At which strain along [100] under uniaxial stress does the density of YBiTeO2 (I4mm) come to 7.764 g/cm³, within 0.004 g/cm³? Calculations with PBE+D3(BJ), run in VASP 6.6.1, are used to find out. Runs can be carried out at 0, +0.8, +1.6 and +2.4 %, and nowhere in between.

At 0 %, the first calculation gives 7.849 g/cm³. At this stage the result is too high. It is known that stretching a crystal usually lowers its density, so the search moved to +1.6 %, which gave 7.794 g/cm³.

The last two runs, joined by a straight line, reach the target at approximately +2.47 %. The next run is therefore at +2.4 %, which gives 7.766 g/cm³. The result is within the tolerance, and no further runs are needed.